Consider 11 crystals of space group Imma that contain oxygen. Using PBEsol in the unnamed code, we calculate the bulk modulus candidate by candidate until one reaches 152 GPa within 4 GPa.

The formation energy of every candidate is already known from earlier calculations, and the values are collected in the following table.

| candidate | formation energy (eV/atom) |
|---|---|
| LiTaTeO6 | -1.8834 |
| LiPTeO6 | -1.5353 |
| ScZnAlO4 | -2.7926 |
| Y2Cu2SeSO2 | -2.0593 |
| Ca3GeO | -1.6348 |
| ZnAlInO4 | -2.0657 |
| YAlO3 | -3.4007 |
| MgGaInO4 | -2.0427 |
| LaLuZr2O7 | -3.5120 |
| MgCoGeO4 | -1.7265 |
| ZnAlGaO4 | -2.2712 |

Earlier results for crystals of space group Imma that contain oxygen show that formation energy and bulk modulus mostly move in opposite directions, so that a higher formation energy tends to go with a smaller value of bulk modulus. We use this to guide the choice among the candidates. Beginning with ScZnAlO4, we find 175 GPa. This is too high, so we turn to a crystal with a higher formation energy: ZnAlGaO4, whose formation energy is -2.2712 eV/atom. It gives 194 GPa. Contrary to our rule of thumb, ZnAlGaO4 takes us further from the target. Clearly the formation energy does not decide everything, and the search goes on. We are above the target and therefore move to a higher formation energy. For LiPTeO6, at -1.5353 eV/atom, we find 148 GPa. The result meets the condition, so this is the crystal sought, found after three runs.